At what biaxial strain in the (001) plane does the strain normal to the plane of NaAs3H2O9 (P-1) reach -0.39 %, within 0.08 %? To be settled by PBEsol calculations in VASP 6.6.1. Calculations are limited to the settings -1, -0.5, +0.5 and +1 %.

Began at +1 % and got -0.79 %. The result is too low, and a crystal that is stretched in a plane usually gets thinner across it. Moved to +0.5 % accordingly, which gives -0.42 %. Inside the tolerance, so search finished. Total: two runs.